Among 13 crystals that contain gallium, which has a band gap of 0.88 eV, within 0.20 eV? To find out, we calculated the band gap of one candidate at a time with G0W0@PBEsol in VASP. All structures were taken from an earlier relaxation with r2SCAN.

The following table gives the known mean atomic mass of each candidate.

| candidate | structure | mean atomic mass (u) |
|---|---|---|
| GaHO2 | Pmn2_1 | 26 |
| GaCuO2 | P6_3/mmc | 41 |
| YGa3Cu4O8 | C2/m | 43 |
| GaAlAs2 | P3m1 | 62 |
| AlGaIn2P4 | Cm | 56 |
| AlGaIn2As2P2 | Fmm2 | 67 |
| Ga2AsP | P-4m2 | 61 |
| Al3GaSb2As2 | Cmm2 | 68 |
| ScGaIn2N4 | Cm | 50 |
| Ga2In2AsP3 | Amm2 | 67 |
| Al3GaO6 | R3 | 25 |
| YGaCu2O4 | Imm2 | 44 |
| Al2GaInSb4 | P-42m | 91 |

The choice is guided by earlier results for crystals that contain gallium: those with a higher mean atomic mass mostly have a smaller band gap.

A first calculation for AlGaIn2P4 gives 1.93 eV. Since the result is too high, we moved to a higher mean atomic mass and calculated AlGaIn2As2P2 (67 u), obtaining 1.25 eV. Fitting a straight line to the last two results gives a mean atomic mass of about 73 u for the target. The next candidate is Al3GaSb2As2 (68 u), the nearest one remaining, which gives 0.99 eV. That matches the target of 0.88 eV, so this is the crystal sought, found after three runs.